Which of 12 crystals that contain titanium has a density of states near the Fermi level of 0.462 states/eV per atom, within 0.020 states/eV per atom? The density of states near the Fermi level is calculated with PBE+rVV10L in VASP for one candidate at a time.

Listed below is the mean nearest-neighbour distance of each candidate, taken from earlier calculations.

| candidate | structure | mean nearest-neighbour distance (Å) |
|---|---|---|
| TiSe2 | CdI2 type | 2.56 |
| Zr2TiN3 | P-3m1 | 2.22 |
| TiCoNiRu | F-43m | 2.55 |
| TiN | rock salt | 2.12 |
| TiSn2Te6 | P-3m1 | 2.92 |
| TiSi | Pnma | 2.48 |
| Ca2TiRuO6 | I4/m | 2.05 |
| Ti2AlCu | P3m1 | 2.68 |
| HfTi | Cmmm | 2.93 |
| TiMoTe2Se2 | P-6m2 | 2.66 |
| TiAg | P4/nmm | 2.84 |
| TiSi | Cmmm | 2.63 |

Among crystals that contain titanium, a larger mean nearest-neighbour distance has mostly gone with a higher density of states near the Fermi level in earlier results, and this guides the search. The first candidate is Ca2TiRuO6, and its density of states near the Fermi level comes out as 0.248 states/eV per atom. The value falls short, so the choice falls on a larger mean nearest-neighbour distance: Zr2TiN3 (2.22 Å) yields 0.354 states/eV per atom. Taking a straight line through the last two results, a mean nearest-neighbour distance of about 2.39 Å should meet the target. This makes TiSi (Pnma), at 2.48 Å, the next choice, and it gives 0.309 states/eV per atom. Here the rule of thumb fails: TiSi (Pnma) moved the result away from the target, and the mean nearest-neighbour distance is clearly not all that counts. The search proceeds. Next, because the value is too low, comes TiSe2, whose mean nearest-neighbour distance of 2.56 Å is larger. Its result is 0.310 states/eV per atom. With the result below the target, TiMoTe2Se2 is chosen for its larger mean nearest-neighbour distance of 2.66 Å. It gives 0.474 states/eV per atom. Since this is within the tolerance of the target value, this crystal is the one that was looked for, found after five runs.